**Finding the thickness of a film with (111) faces at which K2S (antifluorite) reaches a target minimum direct gap**

For K2S (antifluorite), which thickness of a film with (111) faces brings the minimum direct gap to 2.90 eV, within 0.01 eV? We calculate it with HSE06@PBE, using GPAW 26.7.0. The atoms sit where a prior r2SCAN relaxation put them. The available runs are at 4.2, 8.5, 12.7 and 17 Å only.

We start at 8.5 Å and get 3.01 eV. That is too high. One run does not tell us which way to go, so we try 4.2 Å next and get 2.90 eV. This is close enough to 2.90 eV, within the tolerance. The search ends after two runs.